The task is to find a share of Si replaced by Sn for SiGe (wurtzite). At that share of Si replaced by Sn, the mean nearest-neighbour distance should be 2.471 Å, within 0.002 Å. Calculations with GFN1-xTB in tblite 0.8.0 answer this. The settings at which a calculation may be performed are restricted to 0, 33.3, 66.7 and 83.3 %.

The first run is at 83.3 %. It gives 2.542 Å.

The first run used a setting at one end of the range. Its result was too high. Only settings on one side remain. The next run uses 33.3 %. It gives 2.470 Å.

The value is close enough to the target. No further runs are needed.

For exactly 2.471 Å, interpolation between the runs gives about 34.0 %.